The question here is at which biaxial strain in the (0001) plane the strain normal to the plane of GaInBi2 (R3m) reaches 1.10 %, within 0.10 %. I answer it with calculations using LDA in VASP. The setup allows runs at -1.6, -0.8, +0.8 and +1.6 %, with no settings in between or beyond these.

First run: at +0.8 %, the value is -0.58 %. The value so far is too low. Since a crystal that is stretched in a plane usually gets thinner across it, the next run moves to -1.6 %, which gives 1.17 %. The result is within the tolerance, so no further runs are needed. The search took two runs in total.